The aim is to find the thickness of a film with (100) faces at which the mean nearest-neighbour distance of Zr2SiGe (Pmn2_1) reaches 2.608 Å, within 0.001 Å, using PET-MAD-S 1.6 calculations in UPET 0.3.1. At present, the calculations can be carried out at 5.7, 7.6, 9.6 and 11.5 Å only.

Starting at 9.6 Å, the calculation gives 2.605 Å. That is too low, and one run does not show which way to go, so a second run follows at 11.5 Å. It gives 2.608 Å. Here the result falls within the tolerance around the target 2.608 Å, and the search ends.